Using BEEF-vdW in VASP, we calculate the volume per atom of 11 crystals that contain lanthanum one after the other until one of them comes within 0.50 Å³ of 21.88 Å³.

Below are the candidates together with their known mean atomic mass.

```
candidate	mean atomic mass (u)
La2O3 (P-3m1)	65.2
La2Si2O7 (C2/m)	40.5
La2TaN3O (Immm)	73.8
La2ZnSi (Amm2)	92.8
La2SiGe (Amm2)	94.6
LaGa2 (I4_1/amd)	92.8
LaYSi2O7 (C2)	36.0
La2InSi (Amm2)	105.2
LaMnGe (P4/nmm)	88.8
LaSi2 (I4_1/amd)	65.0
LaGaO3 (cubic perovskite)	51.3
```

Earlier results suggest a useful rule for crystals that contain lanthanum: those with a higher mean atomic mass mostly have a larger volume per atom. The search followed this rule. We start with LaGaO3, which gives 12.11 Å³. The last result falls short, so we go to LaMnGe, where the mean atomic mass is higher (88.8 u). The calculation gives 21.62 Å³. That is within tolerance: LaMnGe gives 21.62 Å³, against a target of 21.88 Å³.